Which of the bismuth-doped crystals that contain sulfur meets a target substitution energy

This search uses PBEsol in VASP to calculate the substitution energy of 12 bismuth-doped crystals that contain sulfur, one at a time, until one comes to 1.72 eV within 0.10 eV. Here is the change in volume per atom for each candidate, taken from earlier calculations.

| candidate | crystal structure | defect | change in volume (%) |
|---|---|---|---|
| Ag3SbS3 | R3c | Bi-doped, cell of 28 atoms | 0.232 |
| CdS | wurtzite | Bi-doped, cell of 36 atoms | 2.211 |
| Cd2Hg4Te3S3 | P3m1 | Bi-doped, cell of 36 atoms | 2.004 |
| Sn4Se3S5 | R3m | Bi-doped, cell of 24 atoms | 1.635 |
| Zn2SeS | R3m | Bi-doped, cell of 32 atoms | 3.030 |
| Hg2TeS | R3m | Bi-doped, cell of 28 atoms | 0.170 |
| CdSnS3 | R32 | Bi-doped, cell of 30 atoms | 1.533 |
| CoSbS | Pmn2_1 | Bi-doped, cell of 24 atoms | 0.924 |
| NaAlTeS | Pmm2 | Bi-doped, cell of 32 atoms | 0.336 |
| Cd2SeS | R3m | Bi-doped, −3% biaxial strain in the (0001) plane, cell of 28 atoms | 2.520 |
| Zn6Be2TeSeS6 | Pm | Bi-doped, cell of 32 atoms | 2.861 |
| CdHgSeS | R3m | Bi-doped, cell of 28 atoms | 2.753 |

Previous results for bismuth-doped crystals that contain sulfur point to a simple pattern. Where the change in volume per atom is larger, the substitution energy is mostly higher as well, and the search follows that.

We start with Bi-doped Zn2SeS. Its substitution energy comes out at 3.38 eV.

Above target. Next is Bi-doped CdSnS3, chosen for its smaller change in volume per atom (1.533 %), and it gives 0.97 eV.

Using a linear estimate, a change in volume per atom of about 1.999 % should hit the target. The best match left is Bi-doped Cd2Hg4Te3S3, with 2.004 %, and its result is 1.86 eV.

That is too high, so a crystal with a smaller change in volume per atom is next: Bi-doped Sn4Se3S5, whose change in volume per atom is 1.635 %. It gives 1.01 eV.

The results so far, together with the search rule, narrow the wanted change in volume per atom to between 1.635 % and 2.004 %. Unfortunately, no candidate left to try falls there, so the search ends here. The closest value we saw was 1.86 eV, for Bi-doped Cd2Hg4Te3S3.